We want a crystal with an ionisation energy of 6.1 eV, give or take 0.2 eV, from a set of 13 sheets that contain zinc. Each candidate gets its own HSE06 calculation in VASP 6.6.1. The crystal structures were relaxed beforehand with PBEsol.

We have the band gap for all candidates from earlier calculations. They are listed here.

| candidate | band gap (eV) |
|---|---|
| ZnBiSbTe4 | 0.76 |
| ZnTe | 1.85 |
| ZnCdI4 | 3.23 |
| Sc2ZnSe4 | 1.78 |
| ZnCdCl4 | 5.72 |
| ZnGa2Se4 | 1.46 |
| ZnGeI4 | 2.41 |
| ZnH2O2 | 3.79 |
| ZnGa2S4 | 2.41 |
| ZnCdF4 | 6.31 |
| ZnCl2 | 6.28 |
| CaZnCl4 | 5.86 |
| ZnGa2O4 | 2.32 |

We can use a trend seen before in sheets that contain zinc: a larger band gap mostly comes with a higher ionisation energy. It points to the next candidate. We start with ZnCdCl4 and get 8.7 eV. That is too high, so next is a crystal with a smaller band gap. This is ZnGeI4, at 2.41 eV, and it gives 6.0 eV. Found it after two runs. The search ends.